A crystal with a formation energy of -0.4696 eV/atom, within 0.1000 eV/atom, is sought among 17 crystals of 5 elements. One candidate at a time is calculated with PBEsol in VASP 6.6.1. Earlier calculations provide the mean nearest-neighbour distance for every candidate. The following table collects these values.

```
candidate               mean nearest-neighbour distance (Å)
CoPd4PtSiGe2 (Pm)                                      2.43
YSc2AlGaN5 (Cm)                                        2.10
BaCaAlRuO6 (F-43m)                                     2.08
YSc4AlIn2N8 (Pm)                                       2.21
SrCaHfSnO6 (F-43m)                                     2.20
Ba2CaNb4PbO12 (I4/mmm)                                 2.18
Ba2Sc4ZrNbO12 (Pm)                                     2.13
Ba3SrTaNbO9 (P3m1)                                     2.17
Cd2Cu4Sn2Te7S (Cm)                                     2.53
NiPdIrRuSi8 (P2/m)                                     2.39
Ca2MgSb2H4O10 (P-1)                                    1.64
SrCaHfIrO6 (I-4)                                       2.10
MgSc2Al2CdO8 (Pm)                                      1.94
Ba2Sc4ZrHfO12 (Pm)                                     2.13
Mg2Zn2Te2SeS (Pm)                                      2.49
Al2Ga4SbAs3P2 (Cm)                                     2.42
AlGaIn2Te2Se2 (C2)                                     2.68
```

We rely on a trend found in earlier results for crystals of 5 elements. A larger mean nearest-neighbour distance there mostly comes with a higher formation energy. This trend informs which candidate to try. Candidate 1 is Al2Ga4SbAs3P2. Its formation energy is -0.3059 eV/atom. Too high a result calls for a smaller mean nearest-neighbour distance. The candidate NiPdIrRuSi8, at 2.39 Å, gives -0.4307 eV/atom. The result agrees with the target of -0.4696 eV/atom within the tolerance. This crystal is the one looked for.